**Finding the share of Cd replaced by Zn that gives Cd4TeSe2S (Pmm2) a target longitudinal speed of sound**

At which share of Cd replaced by Zn does the longitudinal speed of sound of Cd4TeSe2S (Pmm2) reach 5.03 km/s, within 0.04 km/s? Answered by Stillinger-Weber calculations in LAMMPS. Runs are possible only at 25, 50, 75 and 100 %.

At 75 % the result is 4.73 km/s. Too low, and the direction is not yet known, so a second run at 100 %: 5.04 km/s. This is within tolerance, and the search ends after two runs.